### Search over thickness of a film with (001) faces for a wanted mean nearest-neighbour distance of Ni3Sn2 (Pnma)

It was to be found at which thickness of a film with (001) faces the mean nearest-neighbour distance of Ni3Sn2 (Pnma) comes to 2.5445 Å, within 0.0010 Å. For this, calculations were run with PBE in the unnamed plane-wave code. Calculations are restricted to the settings 4.1, 8.2, 12.3 and 16.4 Å, and no others can be run.

The search was started at 4.1 Å, where 2.4998 Å was obtained. Since the first run already used an extreme setting and its value came out too low, the search could only continue in one direction. The next run was made at 12.3 Å, which gave 2.5412 Å. The step brought the value closer, but not close enough, so 16.4 Å was tried next, further in the same direction. It gave 2.5441 Å. With this result the target of 2.5445 Å is reached within the tolerance, and the search was ended after three runs.